## Which of the crystals that contain vanadium meets a set density

This search looked for a density of 11.832 g/cm³, within 0.200 g/cm³, among 14 crystals that contain vanadium. The density was computed candidate by candidate with PBE in VASP 6.6.1. Each candidate's mean atomic mass was available in advance and is tabulated here.

| candidate | structure | mean atomic mass (u) |
|---|---|---|
| V2GeSn | P3m1 | 73.3 |
| MgV2O6 | C2/m | 24.7 |
| HfTi2VO8 | P2 | 37.8 |
| Ta2V3CN4 | P3m1 | 58.3 |
| TaVB4 | Immm | 45.9 |
| ZrHfTi4V2Si8 | Cmmm | 49.2 |
| V2NiPt3Si2 | Pm | 100.2 |
| VSiC2 | R3m | 25.8 |
| VAs | Pnma | 62.9 |
| ScVSi2 | Pmma | 38.0 |
| TiVGe2 | Pmmm | 61.0 |
| VO2 | rutile | 27.6 |
| VWSi4 | C2/m | 57.9 |
| NaLaVO4 | I4mm | 39.5 |

Earlier data on crystals that contain vanadium linked a higher mean atomic mass with a higher density in most cases. This relation, limited to crystals that contain vanadium, directed the search.

The first candidate was VO2, with a calculated density of 4.603 g/cm³.

Since the value fell short of the target, V2GeSn was chosen for its higher mean atomic mass of 73.3 u. Its result was 6.225 g/cm³.

Too low. A higher mean atomic mass was sought, and V2NiPt3Si2, at 100.2 u, gave 11.772 g/cm³.

With this result inside the tolerance, the crystal was identified and no further candidates were examined. The search used three runs.